What share of Si replaced by Ge gives Si4SnC5 (I-4m2) the lattice parameter a we want?

The question here is which share of Si replaced by Ge brings the lattice parameter a of Si4SnC5 (I-4m2) to 3.25 Å, within 0.01 Å. We answer it with r2SCAN calculations in VASP 6.6.1. Results can be obtained for 0, 25, 62.5, 87.5 and 100 % and nothing in between.

The first run, at 25 %, gives 3.20 Å. It is too low so far, but one run alone cannot tell us which way to move. A second run at 62.5 % gives 3.25 Å. With this result inside the tolerance, the search is complete after two runs.